Worked exercise: using PBEsol in the unnamed plane-wave code, determine the share of Zr replaced by Nb for which the mean nearest-neighbour distance of ZrN (rock salt) equals 2.255 Å to within 0.004 Å. It should be borne in mind that the computations are limited to 0, 25, 50, 75 and 100 %.

We begin at 100 % and obtain 2.190 Å. With the first run made at a limit of the range and its value too low, settings on only one side are left for consideration. 75 % is selected next. The result is 2.211 Å.

A straight line through the last two runs reaches the target at about 23 %. The nearest available setting is 25 %, which gives 2.254 Å. We are within the tolerance, so the search is complete.